# Share of Si replaced by Ge and the electronic permittivity of Si3N4 (Fd-3m)

This part of the data set records a search for the share of Si replaced by Ge that brings the electronic permittivity of Si3N4 (Fd-3m) to 6.280, to within 0.080, using calculations with PBEsol in VASP. Runs can be carried out at 0, 33.3, 66.7, 83.3 and 100 % and at no other settings.

At 100 %, the starting point, the calculation yields 6.861.

The search began at one end of the settings, where the result turned out too high. Only one direction was left open after that, and the following run, at 66.7 %, gave 6.270.

The result falls within the tolerance around the target 6.280, which ended the search after two runs.